Picking one of the crystals of space group Cm by its mean nearest-neighbour distance

Question: which of 9 crystals of space group Cm reaches a mean nearest-neighbour distance of 2.593 Å, within 0.008 Å? Candidates are taken one by one and calculated with Stillinger-Weber in LAMMPS.

For every candidate the mean atomic mass is known in advance. It is given in the table below.

```
candidate    mean atomic mass (u)
Cd4Hg2Se5S                 106.48
Cd3HgTe3S                  119.08
Zn3Hg5Se4S4                102.70
Cd5Te3Se2                  110.28
Zn3CdSe4                    78.05
Zn2Cd4Se5S                  83.94
Zn3CdTe4                   102.37
Zn3CdS4                     54.60
Zn5HgTe5S                   99.80
```

Among crystals of space group Cm, a higher mean atomic mass has mostly gone with a larger mean nearest-neighbour distance in earlier results. The search uses this to pick candidates.

For Cd3HgTe3S, the first candidate, the result is 2.670 Å. That is above the target, so the next candidate has a lower mean atomic mass: Cd4Hg2Se5S, at 106.48 u. It gives 2.594 Å. That matches the target 2.593 Å within the tolerance, and the search ends after two runs.